A worked search: matching a target density of states near the Fermi level among crystals of space group R-3m that contain carbon

Using rSCAN in VASP, we calculate the density of states near the Fermi level of one candidate at a time, looking among 9 crystals of space group R-3m that contain carbon for one that gives 0.38 states/eV per atom within 0.01 states/eV per atom. Before these calculations, the crystal structures had been relaxed with a different method, PBE. We already have the mean atomic mass for all the candidates, as listed here.

| candidate | mean atomic mass (u) |
|---|---|
| HfTaC2 | 96 |
| TaWC2 | 97 |
| Zr3NbC4 | 52 |
| Hf3NbC4 | 85 |
| Ti4C3N | 30 |
| ZrTa4C5 | 88 |
| Hf2CN | 96 |
| HfWC2 | 97 |
| ZrHfC2 | 73 |

Earlier results tell us something helpful about crystals of space group R-3m that contain carbon: those with a higher mean atomic mass mostly have a higher density of states near the Fermi level. We let this guide the search.

We start with Hf2CN. The calculation gives 0.21 states/eV per atom. To bring the value up toward the target, we try TaWC2, with a higher mean atomic mass of 97 u. The result is 0.38 states/eV per atom. We are now close enough to the target of 0.38 states/eV per atom, and this crystal is the one we wanted.